**RhTe2 (Pnnm): volume per atom as controlled by strain along [010] under uniaxial stress**

The aim is to find the strain along [010] under uniaxial stress at which RhTe2 (Pnnm) has a volume per atom of 24.430 Å³ (tolerance 0.006 Å³). Calculations were run with PET-OMat-S in UPET 0.3.1. The available settings are limited to -0.5, 0, +0.5 and +1 %.

At -0.5 %, the starting point, the result is 24.399 Å³.
The current value is too low, and stretching a crystal usually gives it more volume. The search therefore continued with 0 %, which produced 24.433 Å³.
As this is close enough to the target of 24.430 Å³, no further runs were needed.
An interpolation between the calculated points places exactly 24.430 Å³ at about -0.044 %.